We look for the share of S replaced by Te at which the lattice parameter a of Cd3SeS2 (Cm) reaches 15.5537 Å, within 0.0600 Å, and answer this with r2SCAN calculations in the unnamed plane-wave code. We restrict the search to 0, 25, 50, 75 and 100 %, since the setup allows runs at these settings only.

We begin with a run at 25 %, which gives 15.8746 Å. Since the value is too high and one point gives no direction, we make a second run at 75 %. It yields 16.4983 Å. The direction is wrong, so the next run is at 0 %, on the opposite side. It yields 15.5680 Å. This falls within the tolerance, which completes the search in three runs.